Matching a set longitudinal speed of sound within crystals that contain magnesium

The aim is to find, among 11 crystals that contain magnesium, one with a longitudinal speed of sound of 7.4 km/s, within 0.1 km/s. Candidates are calculated one by one with LDA in SIESTA 5.4.2.

The mean nearest-neighbour distance of each candidate is known from previous calculations:

| candidate | structure | mean nearest-neighbour distance (Å) |
|---|---|---|
| BaMg3O4 | Pm-3m | 2.372 |
| Mg2ZnCdO4 | P4/mmm | 2.174 |
| Mg4SiGe | P4/mmm | 2.732 |
| MgBe3O4 | Pm | 1.657 |
| MgTe | rock salt | 2.943 |
| MgHg2S3 | P3m1 | 2.489 |
| Mg3Sn | Cu3Au type | 3.116 |
| KMgHBr2 | Pmmm | 2.501 |
| CaMg3Se4 | Pm-3m | 2.770 |
| Mg4HfSiO8 | F-43m | 1.860 |
| Mg3Sb2 | P-3m1 | 2.861 |

The choice follows a trend seen in earlier results for crystals that contain magnesium: where the mean nearest-neighbour distance is larger, the longitudinal speed of sound is mostly lower.

1. Run 1 is Mg4SiGe. Its longitudinal speed of sound is 6.9 km/s.
2. Too low. The next choice is KMgHBr2, whose mean nearest-neighbour distance is smaller at 2.501 Å. It yields 4.2 km/s.
3. The result for KMgHBr2 moved away from the target, against the rule of thumb. Mean nearest-neighbour distance alone does not decide the outcome. The search continues. Since the value is below the target, a candidate with a smaller mean nearest-neighbour distance follows: Mg4HfSiO8, at 1.860 Å. Result: 7.4 km/s.

The target value 7.4 km/s is met by this crystal, and the search stops.